**Tuning the maximum zone-centre phonon frequency without LO shift of GaAs (zinc blende) by pressure**

Question: at which pressure does the maximum zone-centre phonon frequency without LO shift of GaAs (zinc blende) reach 282 cm⁻¹, within 2 cm⁻¹? Answered by calculations with PBEsol in Quantum ESPRESSO. The admissible settings are 0, 2, 4 and 8 GPa, and no others.

First run, at 0 GPa: 263 cm⁻¹. Since the first run already sat at an end of the range and came out too low, every remaining candidate lies on one side of it. Next: 2 GPa. Result: 272 cm⁻¹.

Estimate (straight line, last two runs): 4.2 GPa. Available setting closest to it: 4 GPa, with 281 cm⁻¹. This is within the tolerance, and the search ends.